Out of 17 films with (11-20) faces we seek one whose ionisation energy is 6.09 eV to within 0.06 eV, computing the ionisation energy for one candidate at a time with PBEsol+D3(BJ) in GPAW. All calculations start from structures that were relaxed earlier with PBE. The band gap of each candidate is known from earlier calculations and is listed in the table below.

\begin{tabular}{lrrr}
\hline
candidate & crystal structure & film & band gap (eV) \\
\hline
GaAlN2(11-20) & P3m1 & 6.3 Å & 2.195 \\
In2AsP(11-20) & R3m & 4.3 Å & 1.670 \\
Zn2SeS(11-20) & P3m1 & 5.9 Å & 2.351 \\
LiCuCl2(11-20) & P3m1 & 5.8 Å & 2.296 \\
GaInSb2(11-20) & P3m1 & 9.1 Å & 0.926 \\
ZnCdTe2(11-20) & R3m & 9.0 Å & 1.472 \\
ZnHg2SeS2(11-20) & P3m1 & 8.3 Å & 0.986 \\
CdSe(11-20) & NiAs type & 10.2 Å & 0.680 \\
Cd2SeS(11-20) & P3m1 & 8.6 Å & 1.612 \\
MgZnSeS(11-20) & P3m1 & 8.1 Å & 2.523 \\
HgZnTe2(11-20) & R3m & 11.3 Å & 0.827 \\
ZnSiN2(11-20) & R3m & 7.6 Å & 1.189 \\
GaP(11-20) & wurtzite & 5.8 Å & 1.130 \\
AlInAs2(11-20) & R3m & 8.4 Å & 1.203 \\
AlH3(11-20) & R-3c & 4.5 Å & 2.844 \\
Ga2InSb2As(11-20) & P3m1 & 8.8 Å & 0.740 \\
CaAl2Ge2(11-20) & P-3m1 & 4.2 Å & 0.797 \\
\hline
\end{tabular}

The choice of candidates is guided by a trend seen in earlier results for films with (11-20) faces: where the band gap is larger, the ionisation energy is mostly higher as well. Candidate 1 is GaInSb2(11-20), giving 4.82 eV. Since the value is too low, the next crystal should have a larger band gap. The choice is MgZnSeS(11-20), at 2.523 eV, and it yields 6.20 eV. The straight line through the two latest results reaches the target at a band gap near 2.396 eV, so Zn2SeS(11-20), at 2.351 eV the nearest remaining choice, is calculated next. It gives 6.06 eV. The deviation is within the tolerance. The crystal sought has therefore been found after three runs.